Searching crystals that contain indium for a given mean nearest-neighbour distance

Which of 12 crystals that contain indium has a mean nearest-neighbour distance of 2.19 Å, within 0.03 Å? To answer this, the candidates are calculated one at a time with MACE-MPA-0+D3(BJ) in MACE 0.3.16.

The following table gives the mean atomic mass of every candidate. This property is known in advance.

| candidate | structure | mean atomic mass (u) |
|---|---|---|
| InGaZnO4 | R3m | 44.85 |
| In3BiTe5Se | Cm | 127.04 |
| Al5InP6 | P31m | 36.30 |
| Y2AlGaIn2N6 | Pm | 49.02 |
| AlIn2Se3 | P1 | 82.26 |
| Ga2In2Sb3As | Cm | 101.16 |
| GaInS2 | P-3m1 | 62.17 |
| GaIn4P5 | R3m | 68.39 |
| Na2InH4ClO4 | P4/nmm | 22.02 |
| In3AsP2 | I-4m2 | 80.22 |
| Al5InN6 | R32 | 27.81 |
| GaIn2Sb2As | Cm | 102.97 |

Earlier work on crystals that contain indium gives a rule. A higher mean atomic mass mostly means a larger mean nearest-neighbour distance. The search follows this rule. The search begins with GaInS2, which gives 2.45 Å. This lies above the target. A crystal with a lower mean atomic mass is tried next: InGaZnO4, at 44.85 u. The result is 2.00 Å. A straight line through the last two results puts the target at a mean atomic mass of about 52.16 u. Of the candidates left, Y2AlGaIn2N6 comes nearest, at 49.02 u. It gives 2.20 Å. This crystal is the one sought. The search took three runs.